### A target basal-plane phonon-limited resistivity at 300 K among crystals that contain molybdenum

There are 13 candidates, all crystals that contain molybdenum. The goal is a basal-plane phonon-limited resistivity at 300 K of 18.2 μΩ cm, with a tolerance of 1.0 μΩ cm. Calculations use PBEsol in the unnamed code, one crystal at a time. Earlier calculations supply the Drude plasma energy for each candidate. The table below gives them.

<table>
<tr><th>candidate</th><th>Drude plasma energy (eV)</th></tr>
<tr><td>TiTaAlMo (P4mm)</td><td>3.15</td></tr>
<tr><td>TaVMoC2 (R3m)</td><td>5.55</td></tr>
<tr><td>MoP (WC type)</td><td>5.58</td></tr>
<tr><td>WMoSi2Ge2 (P4mm)</td><td>2.51</td></tr>
<tr><td>Ta3MoC2 (P3m1)</td><td>4.18</td></tr>
<tr><td>Ti3Rh2Mo (P4/mmm)</td><td>3.75</td></tr>
<tr><td>WMoGe (R3m)</td><td>3.83</td></tr>
<tr><td>Nb2MoCN2 (P3m1)</td><td>2.37</td></tr>
<tr><td>PtRhMo2 (P4mm)</td><td>5.87</td></tr>
<tr><td>WMoSiGe (P3m1)</td><td>3.60</td></tr>
<tr><td>TiMoGe2 (P4mm)</td><td>5.06</td></tr>
<tr><td>AgIrRuMo (P3m1)</td><td>6.12</td></tr>
<tr><td>Nb2Mo (P-3m1)</td><td>8.18</td></tr>
</table>

Earlier results for crystals that contain molybdenum show a trend. Those with a higher Drude plasma energy mostly have a lower basal-plane phonon-limited resistivity at 300 K. This guides the choice.

1. First up: TiTaAlMo, with a calculated basal-plane phonon-limited resistivity at 300 K of 29.9 μΩ cm.
2. Too high. TiMoGe2, with a higher Drude plasma energy of 5.06 eV, comes next. It yields 11.4 μΩ cm.
3. The linear estimate calls for a Drude plasma energy near 4.36 eV. The closest remaining candidate is Ta3MoC2, with 4.18 eV. The result is 18.0 μΩ cm.

This crystal fits the requirement. No further candidates are needed.